Goal: find the pressure at which the lattice parameter a of W2Te2SeS (P3m1) reaches 3.361 Å, within 0.001 Å. Calculations with r2SCAN+rVV10 in VASP 6.6.1 are used to answer this. Runs can be done at 0, 0.5, 1 and 2 GPa only.

A first run is made at 0 GPa and gives 3.385 Å. Result too high at this point. It is known that pressure usually shortens the lattice parameters. Following that, 0.5 GPa was tried and gave 3.379 Å. From the last two runs, a linear estimate gives roughly 2.00 GPa. The closest setting that can be run is 2 GPa, and it yields 3.362 Å. Close enough to 3.361 Å. Done after three runs.